Screening of crystals of space group C2/m for a chosen value of the heat capacity at 300 K

Which of 9 crystals of space group C2/m reaches a heat capacity at 300 K of 19.27 J/(K·mol of atoms) within 0.20 J/(K·mol of atoms)? I address this with PBEsol calculations in VASP, one candidate after another.

For each candidate, earlier calculations provide the volume per atom, which I list below.

| candidate | volume per atom (Å³) |
|---|---|
| InCu3Rh2O6 | 12.2 |
| Na3ScIn2S6 | 20.5 |
| TaP2 | 15.6 |
| TaAs2 | 17.7 |
| TiO2 | 11.8 |
| AlCu3Rh2O6 | 11.0 |
| TaSb2 | 22.1 |
| YTlTeS | 28.4 |
| La4SeSO4 | 19.7 |

Since earlier results for crystals of space group C2/m mostly pair a larger volume per atom with a higher heat capacity at 300 K, I use the volume per atom to pick which candidate to try. For the first candidate, TiO2, the calculation gives 18.60 J/(K·mol of atoms). The value lies below the target, so I select InCu3Rh2O6, with a larger volume per atom of 12.2 Å³. I find 19.21 J/(K·mol of atoms). The value agrees with 19.27 J/(K·mol of atoms) within the tolerance, so this crystal is the answer to the search.